At what biaxial strain in the (111) plane does the band gap of Si3N4 (I-43d) come to 4.081 eV? A result within 0.002 eV is accepted, and each run is made with PBE+D3 in CP2K. Prior to these calculations, each crystal structure was relaxed with PBE. Only a limited set of settings is available for the calculations, namely -1, -0.5, 0, +0.5 and +1 %.

The search is begun at +0.5 %, where 3.988 eV is found. This is too low, and from a single run the direction of the next step cannot be known. A second run is therefore made at +1 %, giving 3.901 eV. If the last two points are joined by a straight line, the target is met at roughly −0.03 %. At 0 %, the nearest setting that can be used, the result is 4.082 eV. The result agrees with the target within the tolerance, so the search is stopped after three runs.